The strain along [010] under uniaxial stress is sought at which SiGe (Ama2) has a uniaxial stress of 1.3 GPa, with a tolerance of 0.2 GPa. Calculations with MACE-MPA-0 in MACE decide the question. The set of permitted settings is restricted to -2, -1, +1 and +2 %.

The first run, at +2 %, gives 1.7 GPa. Present result: too high. Relevant relation: more stretching needs more tensile stress. Next setting: +1 %. Result at +1 %: 0.8 GPa. No available setting meets the tolerance. The target 1.3 GPa lies between the results for +1 % and +2 %, which are neighbouring settings, but neither result is close enough. The closer of the two is +2 %, with 1.7 GPa. Linear interpolation between the two results reaches the target at about +1.6 %.